## Finding the share of Br replaced by I at which K2PtBr4 (P4/mmm) reaches a given formation energy

Using VASP and PBEsol, we sought the share of Br replaced by I at which the formation energy of K2PtBr4 (P4/mmm) comes to -1.1604 eV/atom, with a tolerance of 0.0090 eV/atom. We can run at 0, 25, 50, 75 and 100 % and at no other setting.

First result: -1.0489 eV/atom, at 100 %. Since the first run was already at an end of the range and came out too high, all remaining settings lie on one side. 75 % is next and gives -1.0938 eV/atom.

Right direction, too short a step. Going on to 50 % gives -1.1407 eV/atom. Continuing in the same direction to 25 % gives -1.1861 eV/atom, since the last step was not enough. The search ends without a match. The target, -1.1604 eV/atom, lies between the results for the neighbouring settings 25 % and 50 %, yet both miss it by more than the tolerance. 50 % comes closest, at -1.1407 eV/atom. Linear interpolation puts the target near 39 %.